The share of C replaced by Si is varied until the formation energy of KLaC2O6 (Pmn2_1) comes to -2.375 eV/atom, within 0.020 eV/atom. The runs use PBEsol in SIESTA 5.4.2. The search is limited to the settings 0, 25, 50, 75 and 100 %, since runs are possible there and nowhere else.

A first run at 75 % gives -2.496 eV/atom.

This is below the target, and one run cannot tell which way to move. A second run at 25 % gives -2.298 eV/atom.

Drawing a straight line through the last two results puts the target near 44 %. The next run is at 50 %, the nearest setting available, and gives -2.418 eV/atom.

Both 25 % and 50 % fall outside the tolerance, although the target of -2.375 eV/atom lies between their results. They are neighbours, so no setting remains between them. The nearest result is that of 50 %, -2.418 eV/atom. A straight line through the two results meets the target near 41 %.